We ask at which biaxial strain in the (0001) plane the strain normal to the plane of TiSi2C3 (P3m1) reaches 0.65 %, within 0.06 %. We answer this with LDA calculations in CP2K. Calculations are available only at -1.5, -0.75, +0.75 and +1.5 %.

We start at -0.75 %. This gives 0.32 %.

The current result is too low. It is known that a crystal that is stretched in a plane usually gets thinner across it. This points to -1.5 %, which yields 0.64 %. This agrees with the target within the tolerance, and the search ends.